Which of the crystals of space group R-3m has the wanted band gap?

This search goes through 13 crystals of space group R-3m, calculating one band gap at a time with r2SCAN+D3(BJ) in GPAW 26.7.0, until one comes within 0.20 eV of 2.32 eV. From earlier calculations, the candidates have the following values of formation energy.

| candidate | formation energy (eV/atom) |
|---|---|
| K2SeBr3Cl3 | -1.2772 |
| Li9PN2 | -0.4785 |
| Sr2N | -0.7067 |
| Li3Ga2 | -0.3677 |
| NbS2 | -1.2569 |
| AgBiF4 | -2.0648 |
| Cd2I3Cl | -1.0570 |
| LiBiF4 | -2.6267 |
| CdCl2 | -1.4050 |
| NaBiF4 | -2.6954 |
| GaP | -0.3539 |
| In2Te3 | -0.3724 |
| ScHO2 | -2.7870 |

Among crystals of space group R-3m, earlier results suggest that the band gap is mostly smaller when the formation energy is higher. The search makes use of this trend.

The search starts with ScHO2, which gives 4.55 eV.

That is too high. Moving to a higher formation energy, we take CdCl2, whose formation energy is -1.4050 eV/atom. Its result is 4.13 eV.

Too high. The next choice is Li9PN2, with a higher formation energy of -0.4785 eV/atom, and it yields 1.35 eV.

From a linear estimate, a formation energy of about -0.8018 eV/atom should hit the target. Of the remaining crystals, Sr2N is closest at -0.7067 eV/atom, and its result is 0.00 eV.

The result for Sr2N went the wrong way, despite the rule of thumb. The formation energy alone does not settle the question, so we keep searching. Since the result is below the target, we look for a lower formation energy. K2SeBr3Cl3, at -1.2772 eV/atom, gives 2.18 eV.

After five runs, we have found a match: K2SeBr3Cl3, with 2.18 eV.